Tuning LuScO3 (P3m1) to a chosen volume per atom by varying the biaxial strain in the (0001) plane

This search asks which biaxial strain in the (0001) plane gives LuScO3 (P3m1) a volume per atom of 11.874 Å³, within 0.010 Å³. The calculations are done with SevenNet-l3i5+D3(BJ) in SevenNet. Runs can be done at 0, +0.8, +1.6 and +2.4 %, but not at any setting in between or beyond.

At 0 %, the first result is 11.731 Å³. So far the value is too low. Since stretching a crystal usually gives it more volume, the next setting to try is +0.8 %, which gives 11.800 Å³.

A linear estimate from the last two runs points to about +1.66 %. We use +1.6 %, the nearest setting we can run, and obtain 11.868 Å³. That falls close enough to 11.874 Å³, and the search is done.